**Pressure and the lattice parameter a of Si5SnC6 (P3m1): locating a target value**

Exercise: at which pressure does the lattice parameter a of Si5SnC6 (P3m1) reach 3.1607 Å, within 0.0010 Å? We answer this with calculations using GFN1-xTB in tblite. A calculation is possible at 0, 1.5, 3, 4.5 and 6 GPa, but at no other setting.

The first setting is 0 GPa. The value there is 3.1823 Å. The value so far is too high. We know that pressure usually shortens the lattice parameters. So the next setting is 3 GPa, on the side this points to. It gives 3.1673 Å. A straight line through the last two runs reaches the target at about 4.3 GPa. The nearest setting available is 4.5 GPa. It gives 3.1601 Å. The result lies within the tolerance. We are done after three runs.